# Finding the strain along [001] under uniaxial stress at which Al4Co2CuPt (P1) reaches a target volume per atom

At which strain along [001] under uniaxial stress does the volume per atom of Al4Co2CuPt (P1) reach 12.807 Å³, within 0.007 Å³? This question is answered by calculations with PET-OMAD-S in UPET 0.3.1. Only the settings -0.8, 0, +0.8 and +1.6 % can be used in the calculations.

We begin at 0 % and obtain 12.723 Å³.

It is known that stretching a crystal usually gives it more volume. With the present value too low, the search therefore continues with +1.6 %, and the result is 12.811 Å³.

This result lies within the tolerance of the target, and the search ends here.